### Finding the strain along [010] under uniaxial stress that gives SnPbSe2 (Amm2) a chosen mean nearest-neighbour distance

For SnPbSe2 (Amm2), a mean nearest-neighbour distance of 2.7938 Å is targeted, with a tolerance of 0.0006 Å. The strain along [010] under uniaxial stress is varied, and each setting is calculated with LDA in SIESTA. Runs could be carried out at -1, 0, +1 and +2 % and at no other setting.

The initial setting is 0 %. It gives 2.7976 Å. The value exceeds the target. A second setting, +1 %, is tried to see how the result responds. It gives 2.7937 Å. This result lies within the tolerance, so the search ends here.